### Finding the share of Zn replaced by Cd that gives MgZnTe2 (P3m1) a set volume per atom

The volume per atom of MgZnTe2 (P3m1) depends on the share of Zn replaced by Cd. We look for the setting that gives 34.51 Å³, within 0.20 Å³. Each run uses r2SCAN in the unnamed plane-wave code. Our data set gives results at 0, 33.3, 66.7 and 100 % only.

We start at 33.3 %. The result is 32.22 Å³. Too low. To find the direction we need a second point. At 66.7 % the result is 33.36 Å³. The direction is right, the step too short. At 100 % the result is 34.55 Å³. That is close enough to 34.51 Å³, and we stop here after three runs.